**Screening films that contain gallium by ionisation energy**

We have 9 films that contain gallium. We want one with an ionisation energy of 5.515 eV, give or take 0.030 eV. Each candidate is calculated in turn with r2SCAN in VASP 6.6.1. Earlier calculations give the band gap of each candidate. The table lists these values.

| candidate | crystal structure | film | band gap (eV) |
|---|---|---|---|
| Al3GaInP5(11-20) | R3m | 7.8 Å | 1.690 |
| Ga4SbAsP2(11-20) | R3m | 8.1 Å | 1.232 |
| Ga2In3P5(100) | I-4m2 | 4.0 Å | 1.685 |
| AlGa2Sb2As(11-20) | P3m1 | 8.5 Å | 1.043 |
| ZnGa2S4(101) | I-42m | 4.7 Å | 2.616 |
| Ga2InP3(10-10) | P6_3mc | 3.4 Å | 2.267 |
| AlGa2AsP2(11-20) | P3m1 | 5.9 Å | 0.704 |
| AlGa5N6(10-10) | P31m | 4.8 Å | 1.722 |
| GaIn4Sb5(100) | I-4m2 | 9.3 Å | 0.753 |

The trend holds within films that contain gallium. Earlier results link a larger band gap to a higher ionisation energy in most cases. So the band gap guides the choice. We start with Ga4SbAsP2(11-20). The result is 5.195 eV. Too low. The next choice is Ga2In3P5(100), whose band gap is larger, at 1.685 eV. Its result is 5.521 eV. This is the crystal we were looking for. Its result matches the target, 5.515 eV.